The task is to find, among 13 crystals of three elements, a crystal whose maximum zone-centre phonon frequency without LO shift is 526.66 cm⁻¹, allowing a deviation of 20.00 cm⁻¹. We calculate the candidates one after another with PET-OMat-S in UPET 0.3.1.

Earlier calculations have already given the mean nearest-neighbour distance of every candidate. These values are collected in the following table.

| candidate | structure | mean nearest-neighbour distance (Å) |
|---|---|---|
| Al2RhMo | P4/mmm | 2.663 |
| TaSi7C8 | P3m1 | 1.912 |
| Fe2Ni3Pd3 | Pm | 2.544 |
| DyPtBi | half-Heusler | 2.918 |
| ZnGeTe2 | P4/mmm | 2.942 |
| InB6Sb7 | R3m | 2.337 |
| InCo2Ge | Heusler | 2.627 |
| In4Au3Sn | P4mm | 3.065 |
| TiFe2Sn | Heusler | 2.617 |
| TiNbAl6 | Cmmm | 2.705 |
| Mg4SiGe3 | Amm2 | 2.757 |
| In2AsP | Pm | 2.612 |
| TiCr3N4 | Pm-3m | 2.079 |

For crystals of three elements, earlier results suggest a simple rule: where the mean nearest-neighbour distance is larger, the maximum zone-centre phonon frequency without LO shift is mostly lower. We let this rule guide the search.

The first candidate is In4Au3Sn, with a calculated maximum zone-centre phonon frequency without LO shift of 122.28 cm⁻¹. This is too low, so we next choose a crystal with a smaller mean nearest-neighbour distance: Fe2Ni3Pd3, whose mean nearest-neighbour distance is 2.544 Å. It gives 274.10 cm⁻¹. The result lies below the target. We therefore turn to TiCr3N4, which has a smaller mean nearest-neighbour distance of 2.079 Å, and obtain 523.80 cm⁻¹. Since the value lies within the tolerance, this is the crystal we set out to find. In total the search required three runs.